The aim is to find the biaxial strain in the (10-10) plane at which LiNbO3 (R3c) has a density of 4.90 g/cm³ to within 0.01 g/cm³, using LDA in SIESTA 5.4.2. Calculations can only be run at the following settings: -1.5, -1, -0.5 and 0 %.

The first run, at 0 %, gives 4.81 g/cm³. So far the result is too low, and stretching a crystal usually lowers its density. That points to -0.5 %, which gives 4.84 g/cm³. Linearly, the target should lie near -1.50 %. The closest setting available is -1.5 %, and it gives 4.90 g/cm³. Close enough to 4.90 g/cm³, so the search is complete.